Among 11 crystals that contain oxygen, which one reaches a density of states at the Fermi level of 0.40 states/eV per atom, within 0.02 states/eV per atom? We calculate the density of states at the Fermi level with LDA in VASP 6.6.1, candidate by candidate. The geometries come from an earlier relaxation with PBEsol.

For each candidate, the mean atomic mass is already known:

| candidate | structure | mean atomic mass (u) |
|---|---|---|
| MgCuO2 | R-3m | 29.96 |
| Zr3O | R-3c | 72.42 |
| VPb2BiO6 | P4/mmm | 77.03 |
| Pb2BiPO6 | P4/mmm | 75.03 |
| TaPb2BiO6 | P4/mmm | 90.03 |
| MgCoO2 | R-3m | 28.81 |
| MgFeO2 | R-3m | 28.04 |
| Sr2ZrRuO6 | I4/m | 46.35 |
| Pb2BiAsO6 | P4/mmm | 79.43 |
| RuWO5 | Amm2 | 52.13 |
| NbPb2BiO6 | P4/mmm | 81.23 |

Earlier results on crystals that contain oxygen help here. Where the mean atomic mass is higher, the density of states at the Fermi level is mostly lower. The next candidate is chosen on this basis.

The first candidate is MgCuO2. Its density of states at the Fermi level comes out as 0.91 states/eV per atom. Too high. The next choice is Pb2BiAsO6, whose mean atomic mass is higher, at 79.43 u. Its result is 0.19 states/eV per atom. Drawing a straight line through the last two results gives about 65.00 u for the mean atomic mass. Of those left, Zr3O (72.42 u) is nearest: 0.41 states/eV per atom. This is the crystal we wanted. No further candidates are needed.